We search for the share of Sn replaced by Si that brings the lattice parameter a of MgSnN2 (P3m1) to 3.0997 Å. The tolerance is 0.0200 Å. All runs use PBE in GPAW. The runs are limited to 0, 33.3, 66.7 and 100 %.

We start at 66.7 %. The result is 3.2130 Å. The value is too high. With one point the direction is unclear. At 0 %, the second run gives 3.4472 Å.

A straight line through the two latest points suggests 99 %. Running at 100 %, as close as the settings allow, gives 3.1130 Å. The result lies within the tolerance. No further runs are needed.

The following table collects every run, in order of execution.

| share replaced (%) | a (Å) |
|---|---|
| 66.7 | 3.2130 |
| 0 | 3.4472 |
| 100 | 3.1130 |